Among 11 crystals that contain indium, one with an isotopically pure lattice thermal conductivity at 300 K of 15.13 W/(m K) is sought, within 0.70 W/(m K). The candidates are calculated one by one with PBEsol in the unnamed plane-wave code.

Previously calculated values of the transverse speed of sound are shown below. Each row is one candidate.

```
candidate    structure  transverse speed of sound (km/s)
Al5InP6           C222                             3.886
AlIn5Sb3As3       P3m1                             2.072
GaIn6P7            R3m                             2.683
Ga3InSb2As2       P3m1                             2.355
ScInN2            Pmmn                             4.168
In6Sb2AsP3        P3m1                             2.135
Ga5InAs6          P3m1                             2.638
In3Sb2P           Imm2                             2.066
GaInO3             R32                             3.294
In4SbAs2P          R3m                             2.119
In5Sb4As           R3m                             1.928
```

Candidates are chosen with one trend in mind. In earlier results for crystals that contain indium, those with a higher transverse speed of sound mostly show a higher isotopically pure lattice thermal conductivity at 300 K. First, In6Sb2AsP3 is calculated. It gives 8.37 W/(m K). The value falls short of the target. The search moves to a higher transverse speed of sound. GaIn6P7 has 2.683 km/s and gives 34.17 W/(m K). A straight line through the last two results puts the target at a transverse speed of sound of about 2.279 km/s. Of the crystals left, Ga3InSb2As2 comes nearest, with 2.355 km/s. It gives 14.88 W/(m K). The search is complete after three runs. This crystal meets the target.